**A target elastic constant C12 among crystals that contain hafnium**

The runs below search 9 crystals that contain hafnium for one with an elastic constant C12 of 103.02 GPa, within 5.00 GPa. Candidates are taken in turn, and each is calculated with vdW-DF-C09 in SIESTA.

For each candidate, the volume per atom is already available from earlier calculations and is collected in the table that follows.

| candidate | volume per atom (Å³) |
|---|---|
| HfSeS (P-3m1) | 23.040 |
| HfNF (half-Heusler) | 11.268 |
| HfS2 (CdI2 type) | 21.305 |
| HfPtSi (half-Heusler) | 18.538 |
| HfO2 (I4_1/amd) | 13.925 |
| HfTiPb2O6 (P4/mmm) | 13.076 |
| HfZn2 (cubic Laves) | 15.754 |
| HfCdMoO6 (P312) | 12.561 |
| HfCd2 (cubic Laves) | 20.231 |

The choice of candidates followed a trend seen in earlier results for crystals that contain hafnium, where a larger volume per atom mostly comes with a lower elastic constant C12. Calculating HfZn2 first yields an elastic constant C12 of 80.73 GPa. That result is too low, so the next candidate is a crystal with a smaller volume per atom: HfO2, whose volume per atom is 13.925 Å³. It gives 102.21 GPa. With this the search ended, since this crystal meets the target of 103.02 GPa, after two runs in total.